At what pressure does the lattice parameter a of Ge (diamond) reach 5.6434 Å, to within 0.0030 Å? Calculations with LDA in SIESTA answer the question. The calculations can only be run at a fixed set of settings, however: 0, 0.5, 1 and 2 GPa.

Starting at 0.5 GPa, we obtain 5.6569 Å.

At this point the value is too high. It is well established that pressure usually shortens the lattice parameters, so 1 GPa is the sensible next step. It gives 5.6438 Å. Close enough to the target of 5.6434 Å, that result ends the search.